Using r2SCAN+D3(BJ) in GPAW 26.7.0, we searched among 14 crystals that contain cadmium for one whose band gap is 2.569 eV, allowing a deviation of 0.100 eV, and calculated the candidates one by one. The structures used here were relaxed beforehand with PBEsol.

We started from the known mean atomic mass of all candidates, given in the table below.

```
candidate,structure,mean atomic mass (u)
CdP2,Pna2_1,58.12
CdGeP2,R3m,61.75
ZnCdSn2O6,R3,51.12
MgGa4CdO8,F-43m,38.83
ZnCd2SeS2,I-4m2,72.22
MgZnCd2O4,P3m1,47.31
CdSnAs2,R-3m,95.24
MgAl3GaCdO8,R3m,29.67
Cd5TeSe4,Imm2,100.55
ZnCdGe2O6,R3,41.90
MgCd3S4,P-4m2,61.22
CdSe,zinc blende,95.69
CdZnS2,P3m1,60.48
ZnCdO2,P-4m2,52.45
```

For crystals that contain cadmium, previous results indicate that the band gap tends to be smaller where the mean atomic mass is higher, and the choice of the next candidate followed this trend.

1. For CdGeP2, the first candidate, the band gap turned out to be 0.000 eV.
2. With the value below the target, we moved to MgAl3GaCdO8, whose mean atomic mass of 29.67 u is lower, and found 3.822 eV.
3. Following a straight line through the previous two results, we looked for a mean atomic mass near 40.19 u. The best match left was MgGa4CdO8, with 38.83 u, and it gave 2.892 eV.
4. Drawing a straight line through the two most recent results points to a mean atomic mass of roughly 42.01 u. Among the candidates left, ZnCdGe2O6 lies closest, at 41.90 u, and its calculation returned 2.588 eV.

This is the crystal that was sought, so the search ended here after four runs.